Finding the pressure that gives LuAl2BiO6 (P4/mmm) its target lattice parameter a

For LuAl2BiO6 (P4/mmm), we are looking for the pressure that gives a lattice parameter a of 5.265 Å within 0.004 Å. Each run is a PBE calculation in VASP 6.6.1. Only 0, 2.5, 5, 7.5 and 10 GPa are open to us as settings for the runs.

The first run, at 10 GPa, gives 5.208 Å. So far the result is too low. Since pressure usually shortens the lattice parameters, we moved to 7.5 GPa next, and that gave 5.227 Å.

Following a straight line through the last two runs, the target should be near 2.5 GPa. At 2.5 GPa, the nearest setting available, we get 5.267 Å. With that inside the tolerance, we can stop. The search used three runs altogether.